This section locates the share of Ir replaced by Se at which the calculated lattice parameter a of IrO2 (rutile) equals 4.5275 Å, within 0.0020 Å. All runs use r2SCAN in VASP. The accessible settings are restricted to 0, 6.25, 12.5 and 25 %.

Starting from 25 %, the calculation gives 4.5427 Å. The opening run at the edge of the range produced a value that is too high. With one side excluded, the search continues at 12.5 %, which yields 4.5266 Å. This lies within the tolerance, and the search ends after two runs. By interpolation, the setting for exactly 4.5275 Å is about 13.20 %.